**Setting the longitudinal speed of sound of InN (zinc blende) by varying the share of In replaced by Al**

We search for the share of In replaced by Al at which the longitudinal speed of sound of InN (zinc blende) equals 6.62 km/s within 0.20 km/s, using PBEsol in VASP. Runs can only be done at 25, 50, 75 and 100 %. Nothing in between is available.

The search begins at 75 %, with a result of 8.31 km/s. This is too high, and a single run does not show which way to go. A second run at 50 % gives 7.01 km/s.

Right direction, but too short a step. The run at 25 %, further on, yields 6.13 km/s. Settings 25 % and 50 % are neighbours, and their results enclose 6.62 km/s. Both miss the tolerance. The best available choice is 50 %, giving 7.01 km/s, while a straight line between the two results crosses the target at about 39 %.